The aim is to find the pressure for which NaCl (rock salt) has a melting point of 1428 K, with a tolerance of 30 K. Each run is a calculation with r2SCAN in VASP. A machine-learned potential gave a first melting point, which was then corrected to r2SCAN. Keep in mind that runs exist for 0, 1, 2, 3 and 4 GPa only.

Starting at 0 GPa, we obtain 1040 K. With the first run at the edge of the range and its value too low, there is just one direction left. We continue with 1 GPa and obtain 1263 K.

A linear estimate from the last two runs puts the target near 1.7 GPa. We use the closest available setting, 2 GPa, and get 1433 K. With this result the target of 1428 K is met, and the search ends.